The target for PbTiO3 (cubic perovskite) is a mean nearest-neighbour distance of 2.099 Å, within 0.002 Å. The setting to find is the pressure, and PBEsol calculations in the unnamed code are used for it. Calculations can be done at 0, 2.5, 5, 7.5 and 10 GPa and at no other setting.

At 7.5 GPa, the result is 2.096 Å. We are too low at the moment. Since pressure usually brings the atoms closer together, 2.5 GPa is the sensible next step. It comes out at 2.113 Å.

The results at 2.5 GPa and 7.5 GPa lie on either side of the target. A run at 5 GPa, between the two, gives 2.104 Å. This search comes up empty. The results for 5 GPa and 7.5 GPa, which are next to each other, bracket 2.099 Å, but neither is within the tolerance. 7.5 GPa gets closest, at 2.096 Å. A straight line between them crosses the target at roughly 6.6 GPa.